## Pressure as a control on the mean nearest-neighbour distance of CoRuSi4 (P4/mmm)

At which pressure does the mean nearest-neighbour distance of CoRuSi4 (P4/mmm) reach 2.2863 Å, within 0.0030 Å? We answer this with PBEsol calculations in VASP 6.6.1. Only the settings 0, 4, 8, 12 and 16 GPa are available for runs.

A first run at 0 GPa returns 2.3178 Å.

It is known that pressure usually brings the atoms closer together. The value so far is too high, so the next run uses 8 GPa, with a result of 2.2883 Å.

The result lies within the tolerance, and the target of 2.2863 Å is met after two runs.